**Dependence of the minimum direct gap of Mo2TeSe2S (P3m1) on biaxial strain in the (0001) plane**

At which biaxial strain in the (0001) plane does Mo2TeSe2S (P3m1) attain a minimum direct gap of 1.34 eV, to within 0.01 eV? This was determined from LDA calculations performed with CP2K. Calculations are available only at the following settings: 0, +0.5, +1 and +1.5 %.

The search started at +1.5 % with a result of 1.29 eV. The first run used the extreme setting and returned a value that was too low. This left settings on a single side of it, of which +0.5 % was tried next. The result was 1.38 eV. The straight line through the last two points meets the target at roughly +0.94 %. We therefore ran +1 %, the nearest available setting, and obtained 1.33 eV. The result is within the tolerance, so no further runs were required.